The aim is to find, by calculation with DD-RSH-CAM in VASP 6.6.1, the biaxial strain in the (0001) plane for which the band gap of WS2 (P6_3/mmc) equals 1.390 eV within 0.010 eV. The crystal structures had been relaxed beforehand with r2SCAN+D3(BJ). Calculations are available at -0.75, 0, +0.75 and +1.5 % and at no other settings.

We begin at 0 %, where the calculation yields 1.555 eV. This is too high. Since a single run does not show in which direction to move, a second run is made at -0.75 %. It gives 1.580 eV.

Having gone in the wrong direction, the search continues on the opposite side at +1.5 %, where the result is 1.388 eV. That is close enough to the target of 1.390 eV, so no further run is needed.